The target is a density of states near the Fermi level of 1.0 states/eV per atom for Nb2C (Pnma), with a tolerance of 0.1 states/eV per atom. The setting to be varied is the thickness of a film with (100) faces. All runs use PBEsol in Quantum ESPRESSO 7.5. Runs are possible at 5.4, 10.9, 16.3 and 21.7 Å, and at no other setting.

The search starts at 16.3 Å, which gives 0.6 states/eV per atom. The result lies too low. A single run cannot tell us the direction. A second run at 21.7 Å gives 0.5 states/eV per atom.

The result moved further from the target. The next setting, 10.9 Å, lies on the other side. There the value is 0.7 states/eV per atom. This moved toward the target but stopped short. A run further along, at 5.4 Å, gives 1.0 states/eV per atom. At 5.4 Å, the result of 1.0 states/eV per atom is acceptable. The search is complete.